# Searching crystals that contain germanium for a chosen minimum direct gap

This search goes through 16 crystals that contain germanium to find a minimum direct gap of 3.330 eV, within 0.100 eV. One candidate is calculated at a time, using r2SCAN+D3(BJ) in GPAW. The crystal structures were relaxed beforehand with PBE+D3(BJ). The mean atomic mass is already known for every candidate:

| candidate | mean atomic mass (u) |
|---|---|
| Si3Ge3As2P4 (Cm) | 48.0 |
| GeSnSe2S2 (P2/m) | 68.9 |
| GeO2 (P-3m1) | 34.9 |
| SiGeN2 (P3m1) | 32.2 |
| GeSn2Se6 (C2/m) | 87.1 |
| GeSnS4 (P2/m) | 53.3 |
| GeC (wurtzite) | 42.3 |
| GePbAsP (R3m) | 96.4 |
| GeP (C2/m) | 51.8 |
| GeSnAs2 (P3m1) | 85.3 |
| GeSeS (P3m1) | 61.2 |
| GeSn3O8 (P2/m) | 46.4 |
| GeC (P6_3/mmc) | 42.3 |
| GeC (P6_3mc) | 42.3 |
| GeO2 (rutile) | 34.9 |
| GeSn3Se8 (P2/m) | 88.4 |

Earlier results for crystals that contain germanium show that those with a higher mean atomic mass mostly have a smaller minimum direct gap. This guides the choice of the next candidate. The first calculation, for GeSnAs2, gives 0.448 eV. That is too low, so the next candidate has a lower mean atomic mass: GeO2 (P-3m1), with 34.9 u. It gives 3.681 eV. Since the value is too high, GeC (wurtzite) is chosen next for its higher mean atomic mass, 42.3 u. It gives 3.302 eV. GeC (wurtzite) meets the target with 3.302 eV, after three runs.